For Y2AgGe2 (P4/mbm), the biaxial strain in the (100) plane is sought at which the mean nearest-neighbour distance equals 2.747 Å to within 0.001 Å. The runs use PBE in GPAW. Calculations can be done at -1, 0, +1 and +2 % and at no other setting.

The first value, obtained at 0 %, is 2.761 Å.

It is known that stretching a crystal usually moves its atoms apart. With the current value too high, the search continues at −1 %, which yields 2.747 Å.

With this value the target of 2.747 Å is met, and no further run is needed.